## Screening crystals that contain gallium by effective electron mass

Aim: among 8 crystals that contain gallium, find one with an effective electron mass of 0.37 mₑ, within 0.01 mₑ. Candidates are calculated one by one with WC in SIESTA. Geometries come from an earlier relaxation with LDA. The band gap of every candidate is already known from earlier calculations. The values are these.

<table>
<tr><th>candidate</th><th>band gap (eV)</th></tr>
<tr><td>Cs2Ga2Br3F3 (R3m)</td><td>2.7</td></tr>
<tr><td>ScAlGa2S6 (R3)</td><td>0.9</td></tr>
<tr><td>AlGa2InS6 (R3)</td><td>1.1</td></tr>
<tr><td>Ga3InO6 (R3)</td><td>2.3</td></tr>
<tr><td>GaIn5As2P4 (Pm)</td><td>0.4</td></tr>
<tr><td>GaIn5As3P3 (Pm)</td><td>0.3</td></tr>
<tr><td>LuAlGa2S6 (R3)</td><td>1.0</td></tr>
<tr><td>AlGaO3 (R3c)</td><td>4.1</td></tr>
</table>

In earlier results for crystals that contain gallium, the effective electron mass was mostly larger where the band gap was larger. This rule, limited to crystals that contain gallium, informs the selection.

First candidate: GaIn5As3P3. It gives 0.03 mₑ.

Too low. The next candidate should have a larger band gap, so Cs2Ga2Br3F3 (2.7 eV) is tried. It gives 0.58 mₑ.

Too high. The next candidate should have a smaller band gap, so LuAlGa2S6 (1.0 eV) is tried. It gives 0.37 mₑ.

That settles it: LuAlGa2S6, with 0.37 mₑ, meets the target.